# Finding the biaxial strain in the (001) plane at which BaSrTi2O6 (P4/mmm) reaches a chosen volume per atom

The question here is at which biaxial strain in the (001) plane the volume per atom of BaSrTi2O6 (P4/mmm) reaches 11.828 Å³, within 0.030 Å³. Calculations with PBEsol in the unnamed plane-wave code answer it. Keep in mind that we can only run the calculations at -2, -1, 0, +1 and +2 %, so the answer has to be one of those settings.

The first run, at +2 %, gives 12.485 Å³. The current result is too high, and stretching a crystal usually gives it more volume. Putting those two together, the next setting to try was +1 %. It gave 12.313 Å³. A linear estimate from the last two runs suggests -1.8 %. I ran the nearest available setting, -2 %, and got 11.825 Å³. This is close enough to the target of 11.828 Å³, and the search ends after three runs.